The question here is which of 12 crystals of space group R3m has a shear modulus of 47 GPa, within 3 GPa. The shear modulus is calculated with MACE-MPA-0 in MACE, one candidate at a time.

For reference, these are the mean nearest-neighbour distances of the candidates, known from earlier calculations:

```
candidate    mean nearest-neighbour distance (Å)
MgSnSeC                                     2.26
Al6GaBiAs6                                  2.49
Mg2Zn2CdSe5                                 2.54
Co3PtRh                                     2.53
Al4Bi3AsO12                                 1.92
Ga2CO                                       1.97
Ta2Nb2C3                                    2.20
CuGeBiSe                                    2.53
GaBP2                                       2.08
Ga5As2P2N                                   2.28
InAlSb2                                     2.72
TaSi7C8                                     1.92
```

For crystals of space group R3m, earlier results suggest that the mean nearest-neighbour distance and the shear modulus mostly move in opposite directions: a larger mean nearest-neighbour distance tends to mean a lower shear modulus. I chose the candidates with this in mind.

I started with MgSnSeC, which gave 17 GPa. Since the result is below the target, I moved to a smaller mean nearest-neighbour distance and took GaBP2 (2.08 Å), which gave 46 GPa. Since that is close enough to 47 GPa, this crystal is the one the search was meant to find, and the search ends after two runs.